Tuning of Li2TaNbO6 (Amm2) toward a target density by means of the share of Li replaced by Na

The aim is to identify the share of Li replaced by Na for which the density of Li2TaNbO6 (Amm2) equals 4.115 g/cm³ to within 0.020 g/cm³. This is addressed by calculations with SevenNet 0.13.0 at the SevenNet-0+D3(BJ) level. The settings accessible to the calculations are restricted to 0, 25, 50, 75 and 100 %.

A first run at 25 % gives 4.389 g/cm³. With the value too high and the direction of change not yet known, a second setting, 50 %, is tried. This gives 4.285 g/cm³. A linear estimate from the last two runs places the target at about 91 %. The calculation is therefore performed at 100 %, the closest available setting, and yields 4.126 g/cm³. This result meets the target within the tolerance. The search was accordingly concluded, three runs having been made in all.